The goal is a transverse speed of sound of 6.015 km/s, with a tolerance of 0.100 km/s. We go through 9 crystals of space group P2/m that contain oxygen one at a time and calculate the transverse speed of sound with r2SCAN in the unnamed code.

For each candidate, earlier calculations supply the volume per atom, shown in the table that follows.

```
candidate  volume per atom (Å³)
SiGeSn2O8                  10.3
SiSn3O8                    11.0
SiGe3O8                     8.9
TiSi3O8                     8.4
Mg3ZnO4                     9.4
Mg3HgO4                    10.8
Si3GeO8                     8.2
ZrHf3O8                    12.6
Si3SnO8                     8.8
```

Among crystals of space group P2/m that contain oxygen, a larger volume per atom mostly goes with a lower transverse speed of sound, according to earlier results. The search uses this to choose among the candidates.

1. For the first candidate, TiSi3O8, the calculation yields a transverse speed of sound of 6.671 km/s.
2. Too high, so we turn to Mg3ZnO4, whose volume per atom of 9.4 Å³ is larger. It gives 5.108 km/s.
3. A straight line through the last two results puts the target at a volume per atom of about 8.8 Å³. Of the remaining candidates, Si3SnO8 comes nearest (8.8 Å³) and gives 5.779 km/s.

No untried candidate has volume per atom between 8.4 Å³ and 8.8 Å³, which is where the results and the search rule place the wanted crystal. The search therefore ends here. The closest value comes from Si3SnO8, with 5.779 km/s.